Locating a crystal with a chosen lattice parameter c among crystals of space group P31m

Aim of this experiment: find, among 9 crystals of space group P31m, one with a lattice parameter c of 5.077 Å (tolerance 0.090 Å). Method: PBE+D4 in CP2K, one candidate after the other.

We already know the mean atomic mass of all candidates, as listed here.

```
candidate	mean atomic mass (u)
AlGa3In2Sb6	100
AlGa2In3As6	80
Li4Se6CO	44
AlGa2In3P6	58
AlGa2In3Sb6	103
Li4CS6O	21
Li3AlGa2O6	24
AlGa2In3N6	50
Li3Al2GaO6	20
```

The choice is guided by earlier results for crystals of space group P31m. In those, crystals with a higher mean atomic mass mostly show a larger lattice parameter c.

For AlGa2In3P6, the first candidate, the lattice parameter c is 6.617 Å. The value exceeds the target. A candidate with a lower mean atomic mass is Li3Al2GaO6 (20 u), and its result is 5.026 Å. That meets the target of 5.077 Å, so the search stops with this crystal.